### Data for crystals that contain tungsten: locating a given density

This section records a search among 10 crystals that contain tungsten for one with a density of 8.857 g/cm³, with a tolerance of 0.100 g/cm³. Candidates are calculated one after another with rev-vdW-DF2 using Quantum ESPRESSO 7.5. The search is guided by the mean atomic mass, known for all candidates and given below.

| candidate | structure | mean atomic mass (u) |
|---|---|---|
| TaNbW2Se8 | Pmm2 | 106.11 |
| VWMo2Te8 | Pmm2 | 120.62 |
| TaW3Te2Se6 | P-6m2 | 121.79 |
| PdWTe4 | P-3m1 | 133.44 |
| W2Sn2Te3Se5 | P3m1 | 115.23 |
| WMoP2Br2 | P-6m2 | 83.59 |
| WMoS4 | Cm | 68.01 |
| WMo2Se2S4 | P3m1 | 73.55 |
| VWMo2S8 | Pmm2 | 56.93 |
| HfWTe4 | P3m1 | 145.46 |

Earlier results for crystals that contain tungsten show that those with a higher mean atomic mass mostly have a higher density. This trend, which holds for crystals that contain tungsten, guides the choice of candidates.

The first candidate is WMo2Se2S4, with a density of 6.518 g/cm³. That falls short, so the next candidate is TaW3Te2Se6, with a higher mean atomic mass of 121.79 u. The calculation gives 9.137 g/cm³. On a straight line through the two latest results, the target corresponds to a mean atomic mass of about 116.63 u. Among the remaining candidates W2Sn2Te3Se5 is nearest, with 115.23 u. Its value is 7.630 g/cm³. A linear estimate based on the last two results puts the required mean atomic mass at about 120.57 u. The nearest candidate left is VWMo2Te8, with 120.62 u, and the calculation gives 7.889 g/cm³. The search ends here without a result. By the rule applied and the data gathered, the mean atomic mass of the wanted crystal ought to lie between 120.62 u and 121.79 u. No remaining candidate has a value in this window. The closest approach was 9.137 g/cm³, for TaW3Te2Se6.